At what pressure does the lattice parameter c of Al4SbAsP2 (Pmm2) reach 5.64 Å, to within 0.01 Å? We answer this with revTPSS calculations in VASP 6.6.1. Since calculations could be done at 0, 2, 4 and 8 GPa only, the question must be answered among these values.

Starting at 0 GPa, we find 5.69 Å. 4 GPa is the next choice: the value is too high, and pressure usually shortens the lattice parameters. It yields 5.60 Å. A straight line through the last two runs reaches the target at about 2.2 GPa. The nearest available setting is 2 GPa, which gives 5.64 Å. That is close enough to 5.64 Å, and the search stops after three runs.